We want to find, among 10 crystals of three elements, one with a minimum direct gap of 4.7 eV give or take 0.1 eV. Each candidate is calculated in turn using GPAW 26.7.0 with PBE. The geometries going into these calculations come from a prior relaxation with PBEsol. We already have the mean atomic mass of all candidates. Here it is:

```
candidate           mean atomic mass (u)
K5Br2Cl3 (Immm)                    46.16
LiAgF2 (R-3m)                      38.20
Si3GeC4 (Cm)                       25.62
ZrSi5N8 (I-4)                      24.55
GaAlN2 (R-3m)                      31.18
TiSi3O8 (R3m)                      21.68
Ga3AsP2 (I-4m2)                    57.67
MgSiO3 (C2/m)                      20.08
NaNbSe2 (P6_3/mmc)                 68.46
Li2GeN2 (I4/mmm)                   22.90
```

The search draws on a trend seen in earlier results for crystals of three elements: a higher mean atomic mass mostly comes with a smaller minimum direct gap.

First up is ZrSi5N8. The calculation gives a minimum direct gap of 3.4 eV. Since we fell short, the next choice is MgSiO3, with a lower mean atomic mass of 20.08 u. Its result is 4.7 eV. That matches 4.7 eV within the tolerance, so this crystal is the one, found after two runs.